## Finding the strain along [111] under uniaxial stress that gives Co3Au (Cu3Au type) a target volume per atom

We determine, through calculations with PBEsol in VASP, the strain along [111] under uniaxial stress at which the volume per atom of Co3Au (Cu3Au type) equals 12.404 Å³ within 0.020 Å³. Only the settings 0, +1.5, +3 and +4.5 % were available for the calculations, and any answer must be drawn from them.

A first calculation at 0 % gives 12.075 Å³.
The value so far was too low. Because stretching a crystal usually gives it more volume, the next run used +3 %, which gave 12.282 Å³.
A linear estimate from the last two runs points to about +4.8 %, so we run at +4.5 %, the closest available setting, and obtain 12.392 Å³.
This lies within the tolerance, so the search ends here.